At which biaxial strain in the (100) plane does the density of TiTaVSi6 (P2) come to 6.07 g/cm³, within 0.01 g/cm³? This was determined from PBEsol calculations in GPAW. Only the settings -1, 0, +1 and +2 % are accessible in the present set of runs.

The first run, at -1 %, gives 6.17 g/cm³.

At this stage the result was too high. It is known that stretching a crystal usually lowers its density, so +1 % was chosen next, giving 5.97 g/cm³.

A straight line through the last two runs reaches the target at about 0.0 %. The nearest available setting, 0 %, gives 6.07 g/cm³.

Since this result is within the tolerance, no further runs were needed. In total, the search took three runs.

A full record of the runs, kept in the order of execution, is given in the table below.

| strain (%) | density (g/cm³) |
|---|---|
| -1 | 6.17 |
| 1 | 5.97 |
| 0 | 6.07 |